## A target surface energy among films with (110) faces that contain strontium

Here's a search through 11 films with (110) faces that contain strontium for a surface energy of 0.443 J/m² (tolerance 0.040 J/m²). Each surface energy is a PBEsol calculation in Quantum ESPRESSO, done one candidate at a time. From earlier calculations we already know the mean nearest-neighbour distance of every candidate:

| candidate | crystal structure | film | mean nearest-neighbour distance (Å) |
|---|---|---|---|
| SrF2(110) | fluorite | 16.3 Å | 2.45 |
| SrO(110) | rock salt | 9.1 Å | 2.44 |
| SrCaPBr(110) | P4/mmm | 9.2 Å | 2.92 |
| SrLi4N2(110) | I4_1/amd | 5.3 Å | 1.97 |
| Ba3Sr(110) | Fm-3m | 3.4 Å | 4.17 |
| SrSi2(110) | I4_1/amd | 6.2 Å | 2.59 |
| SrCaPCl(110) | P4/mmm | 12.1 Å | 2.85 |
| SrSnP(110) | P4/nmm | 9.2 Å | 2.63 |
| CsSrCl3(110) | Cmcm | 12.4 Å | 2.91 |
| SrTe(110) | rock salt | 4.7 Å | 3.14 |
| SrB6(110) | Pm-3m | 5.9 Å | 1.85 |

The earlier results for films with (110) faces that contain strontium point to a trend: a larger mean nearest-neighbour distance mostly goes along with a lower surface energy. That's what guides the choice here.

1. SrO(110) comes first, at 1.289 J/m².
2. That's above the target. Next is SrTe(110), whose mean nearest-neighbour distance is larger at 3.14 Å, and it gives 0.539 J/m².
3. That's too high, so next is a crystal with a larger mean nearest-neighbour distance: Ba3Sr(110), at 4.17 Å. It gives 0.420 J/m².

So the answer is Ba3Sr(110), with 0.420 J/m² (0.443 J/m² wanted), found after three runs.